Using PBEsol in the unnamed code, we look through 12 crystals that contain carbon one by one for a maximum zone-centre phonon frequency without LO shift of 686 cm⁻¹, within 4 cm⁻¹. The mean atomic mass of all candidates is already available, as shown in the following table.

| candidate | mean atomic mass (u) |
|---|---|
| VWCN (P3m1) | 65.20 |
| Zr3C2 (P-3m1) | 59.54 |
| NbAlCO (P3m1) | 36.97 |
| Ta5NbC3 (P31m) | 114.85 |
| Ti2BC (P2_1/m) | 29.64 |
| Hf2Nb2C3 (I4/mmm) | 82.69 |
| Ti6AlInC2 (P4/mmm) | 45.30 |
| Si5Ge4C (Imm2) | 44.30 |
| VBC2 (P6_3mc) | 21.44 |
| TiMoC (I4_1md) | 51.94 |
| InCuC2O6 (R-3) | 29.84 |
| WSiC2 (I-42d) | 58.99 |

Previous results for crystals that contain carbon point to a trend: a higher mean atomic mass mostly comes with a lower maximum zone-centre phonon frequency without LO shift. The search follows this trend. We start with InCuC2O6, which gives 1371 cm⁻¹. Since the value is too high, a crystal with a higher mean atomic mass comes next. That is Ta5NbC3, at 114.85 u, and it yields 683 cm⁻¹. That makes this the crystal we were after, and the search is complete.